The aim was to find the pressure that brings the mean nearest-neighbour distance of BN (wurtzite) to 1.5650 Å, within 0.0005 Å. The calculations used PBE in VASP. The calculations are limited to 0, 2, 4 and 8 GPa.

A first calculation at 4 GPa yielded 1.5621 Å.
So far the result is too low. It is known that pressure usually brings the atoms closer together. The search therefore moves to 0 GPa. There the value is 1.5675 Å.
Drawing a straight line through the last two results gives about 1.9 GPa for the target. The closest setting available, 2 GPa, gave 1.5648 Å.
The target of 1.5650 Å was met at 2 GPa, with 1.5648 Å, after three runs.